Among 10 crystals of space group P-43m that contain tellurium, the aim was to find one with a minimum direct gap of 0.86 eV within 0.06 eV. The minimum direct gap was calculated for one candidate at a time with LDA in VASP. For all candidates, the mean atomic mass had been determined previously. The values are listed below.

| candidate | mean atomic mass (u) |
|---|---|
| Pb4Te3Se | 161.32 |
| Na2Mg3Te4 | 69.92 |
| Mg3ZnTe4 | 81.09 |
| Cd4Te3Se | 113.93 |
| Na2Cd3Te4 | 99.29 |
| Mg4Te3Se | 69.87 |
| Zn4Te3Se | 90.41 |
| ZnCd3Te4 | 114.13 |
| Cd3HgTe4 | 131.03 |
| Na2Zn3Te4 | 83.61 |

Among crystals of space group P-43m that contain tellurium, earlier results showed that the minimum direct gap was mostly smaller where the mean atomic mass was higher, and candidates were chosen accordingly.

1. The initial candidate, Na2Zn3Te4, gave a minimum direct gap of 0.96 eV.
2. The value was above the target. A crystal with a higher mean atomic mass, Zn4Te3Se at 90.41 u, was calculated next and yielded 1.04 eV.
3. For Zn4Te3Se, the value moved away from the target in spite of the rule of thumb. Other factors besides the mean atomic mass evidently played a role, and further candidates were calculated. Since the value exceeded the target, the next candidate had a higher mean atomic mass. This was Na2Cd3Te4 (99.29 u), which gave 0.90 eV.

This value agreed with the target of 0.86 eV within the tolerance, and the crystal was taken as the one sought.